Target: a density of 4.28 g/cm³ ± 0.01 g/cm³ for CaZn2P2 (P-3m1). The setting varied is biaxial strain in the (0001) plane, and each run is a PBEsol+D3(BJ) calculation in GPAW 26.7.0. The available settings are limited to -2, -1, 0, +1 and +2 %.

Starting at 0 %, the value obtained is 4.34 g/cm³. The current value is too high, and stretching a crystal usually lowers its density. The search therefore continued with +2 %, which produced 4.22 g/cm³. Drawing a straight line through the last two results puts the target near +1.0 %. At +1 %, the nearest setting available, the value is 4.28 g/cm³. This meets the target within the tolerance, and the search finished after three runs.